Search over biaxial strain in the (001) plane for a target volume per atom of MgCu2 (cubic Laves)

I wanted to find the biaxial strain in the (001) plane at which MgCu2 (cubic Laves) had a volume per atom of 14.158 Å³, to within 0.030 Å³, and ran PBEsol calculations in the unnamed code to find it. Runs were possible at -2, -1, 0, +1 and +2 % and at no other settings.

The first run, at +1 %, gave 14.033 Å³. With the result too low, I used the fact that stretching a crystal usually gives it more volume to pick the side of the next step. +2 % gave 14.169 Å³. Since that was close enough to 14.158 Å³, no further runs were needed. Interpolating between the runs, exactly 14.158 Å³ would have been reached at about +1.92 %.